Among 10 crystals that contain aluminium, we look for one with a density of 3.55 g/cm³, within 0.09 g/cm³, calculating the density with PBE in VASP 6.6.1 for one candidate at a time. We start from the mean atomic mass, known in advance for all candidates:

```
candidate           mean atomic mass (u)
Al3In5N8 (P3m1)                    47.94
AlGa4N5 (Imm2)                     37.59
Al2NiW (Heusler)                   74.12
BaTiAl2O6 (R-3)                    33.52
Al7InP4N4 (Cm)                     30.23
YScAl4N6 (Pm)                      27.15
Al2Ga2BiAs3 (Pm)                   78.39
Na2AlGaO4 (P-3m1)                  25.84
AlGa3As3P (Cm)                     61.49
Al2Ga4SbAs2P3 (Cm)                 58.12
```

We are guided by earlier results for crystals that contain aluminium, in which a higher mean atomic mass mostly came with a higher density. Calculating YScAl4N6 first, we find a density of 4.19 g/cm³. This is too high, so we turn to a crystal with a lower mean atomic mass: Na2AlGaO4, whose mean atomic mass is 25.84 u. It gives 3.53 g/cm³. That result lies within the tolerance, which makes this crystal the one sought. The search took two runs in total.